From a set of 9 crystals of space group C2/m, a crystal with a minimum direct gap of 0.34 eV, allowing a deviation of 0.07 eV, is to be found. Each candidate is calculated individually in the unnamed plane-wave code at the PBEsol level. For each candidate, the volume per atom obtained in earlier calculations is shown below.

\begin{tabular}{lr}
\hline
candidate & volume per atom (Å³) \\
\hline
Nb2O5 & 13.9 \\
LiMnO2 & 9.2 \\
Ga2O3 & 10.6 \\
AgRhS2O8 & 12.4 \\
Ba2LaNbO6 & 15.8 \\
NaRhS2O8 & 12.2 \\
Ba2TaBiO6 & 15.5 \\
CaC2 & 15.6 \\
NaAuO2 & 13.4 \\
\hline
\end{tabular}

Earlier results for crystals of space group C2/m show that those with a larger volume per atom mostly have a larger minimum direct gap. This is used to guide the choice of candidates. A first calculation is made for NaAuO2, yielding 1.62 eV. A smaller volume per atom is sought in the next candidate because the last result lies above the target. This leads to Ga2O3, with 10.6 Å³, which gives 2.25 eV. The calculation of Ga2O3 does not follow the rule of thumb, as the result moved away from the target. Other factors besides the volume per atom are thus involved, and the search continues. A smaller volume per atom is sought in the next candidate because the last result lies above the target. This leads to LiMnO2, with 9.2 Å³, which gives 0.35 eV. The target is thereby met within the tolerance, and this crystal is taken as the one looked for.